## Finding the biaxial strain in the (110) plane at which Si3Ge (P-4m2) has the Young's modulus we want

Here is the question. At which biaxial strain in the (110) plane does the Young's modulus of Si3Ge (P-4m2) reach 135.7 GPa, within 0.7 GPa? We answer it with PBEsol calculations in Quantum ESPRESSO 7.5. There are runs at 0, +1.2, +2.4 and +3.6 %. Those are the only settings we can use.

The search begins at +1.2 %, which gives 142.7 GPa. The result is too high. We need a second point to see the trend. At 0 % we get 145.8 GPa. From a straight line through the last two runs, the target sits at roughly +3.9 %. Running at +3.6 %, the closest option, gives 131.1 GPa. The last two runs define a straight line. That line reaches the target around +2.5 %. So we go to +2.4 %, which gives 135.5 GPa. This meets the target 135.7 GPa within the tolerance. No more runs are needed.

Here are all the runs from above, in the order they were made.

| strain (%) | Young's modulus (GPa) |
|---|---|
| 1.2 | 142.7 |
| 0 | 145.8 |
| 3.6 | 131.1 |
| 2.4 | 135.5 |